Among 12 crystals of space group P-6, we looked for one with a longitudinal speed of sound of 5.1 km/s, within 0.1 km/s. The longitudinal speed of sound was calculated with SevenNet-l3i5 in SevenNet, candidate by candidate. The table shows the volume per atom of the candidates, as found in earlier calculations.

```
candidate    volume per atom (Å³)
Ta3Al3N8                     14.2
HfCrN2                       11.1
Ni3Pd3Si2Ge                  13.1
Ta3Co3SiGe2                  14.0
Ti3Co3SiGe2                  13.5
Al3P3N8                      10.9
Fe3Rh3Si2Ge                  13.8
Nb3Co3Si2Ge                  13.9
ZrNbN2                       12.4
Ge3Sn3N8                     14.9
ZrMoN2                       11.9
Na3Ga2Tl3N6                  16.2
```

Earlier results for crystals of space group P-6 showed a pattern. Those with a larger volume per atom mostly had a lower longitudinal speed of sound. This guided the choice.

We started with Ta3Co3SiGe2. It gave 4.7 km/s.

That was too low. So a crystal with a smaller volume per atom came next: Ti3Co3SiGe2, with 13.5 Å³. It gave 5.9 km/s.

We drew a straight line through the last two results. It reached the target at a volume per atom of about 13.8 Å³. The closest remaining candidate was Fe3Rh3Si2Ge (13.8 Å³). It gave 5.1 km/s.

That was within the tolerance, so this crystal was the one sought. No more crystals were tried.